### Maximum zone-centre phonon frequency without LO shift across crystals of three elements

This entry looks for a maximum zone-centre phonon frequency without LO shift of 792.49 cm⁻¹, to within 30.00 cm⁻¹, among 13 crystals of three elements, calculating one candidate at a time with r2SCAN in the unnamed code. Earlier calculations already give the volume per atom of every candidate, listed below.

| candidate | structure | volume per atom (Å³) |
|---|---|---|
| BeCd2Se3 | Cc | 24.23 |
| NaBF4 | Cmcm | 11.61 |
| TiZnIr2 | Heusler | 14.05 |
| CoNiSe2 | R-3m | 18.06 |
| Ca2VO4 | I4/mmm | 11.83 |
| Ti2InB | P6_3/mmc | 16.21 |
| ZrHfS4 | P-4m2 | 20.63 |
| Si4GeC5 | P3m1 | 10.64 |
| TiNbAl2 | I-4m2 | 16.46 |
| AlCuAg | half-Heusler | 16.83 |
| NbSi3N4 | Pm-3m | 10.02 |
| TiSiO4 | I-4m2 | 10.01 |
| Ir4SiGe3 | R3 | 14.22 |

Previous data on crystals of three elements link a larger volume per atom to a lower maximum zone-centre phonon frequency without LO shift in most cases, and that steers which candidate comes next. Starting with Ca2VO4, the result is 661.59 cm⁻¹. Below target, so the next pick is TiSiO4, whose volume per atom, 10.01 Å³, is smaller. Result: 809.56 cm⁻¹. Close enough to 792.49 cm⁻¹. This crystal is the one, found after two runs.